# Searching among crystals that contain oxygen for a chosen mean nearest-neighbour distance

The task is to find which of 12 crystals that contain oxygen has a mean nearest-neighbour distance of 2.06 Å, give or take 0.02 Å. Each candidate is calculated in turn with r2SCAN+rVV10, using the unnamed code.

To guide the choice, the table below gives the mean atomic mass of each candidate, which is known in advance.

```
candidate  structure  mean atomic mass (u)
Pt2SeSO2          Pm                 88.86
HfTi2GeO8         Pm                 39.57
PdIClO8           R3                 36.07
Ca2ScVO6        I4/m                 27.20
K2TaNbO6       Fm-3m                 44.80
La2ZrPbO6        R-3                 67.22
TaNbAg2O6        R-3                 58.56
HfGe2SnO6     P4/mmm                 53.85
TaSn2BiO6       Pmm2                 72.33
SnSiO4        P6_3mc                 35.13
CaZr2PbO6       Cmmm                 52.57
Li2Nb4O11       C2/m                 33.03
```

The choice of candidates is guided by what earlier results show for crystals that contain oxygen: a higher mean atomic mass usually comes with a larger mean nearest-neighbour distance.

For HfTi2GeO8, tried first, the mean nearest-neighbour distance is 1.84 Å. The last result lies below the target, which calls for a higher mean atomic mass. The candidate TaNbAg2O6, at 58.56 u, yields 2.07 Å. With this, the target of 2.06 Å is met within the tolerance, and the search among the crystals is over.